For BiFeO3 (R3c), I'm looking for the pressure that gives a lattice parameter c of 13.3667 Å ± 0.0200 Å, using PBEsol+U in VASP. For this check, the available settings are 0, 1.5, 3, 4.5 and 6 GPa, so the answer has to come from one of those.

The first calculation, at 4.5 GPa, gives 13.4526 Å.
Pressure usually shortens the lattice parameters. Given that the value is too high, 6 GPa is the sensible next setting, and it gives 13.3759 Å.
Close enough to the target of 13.3667 Å. Done after two runs.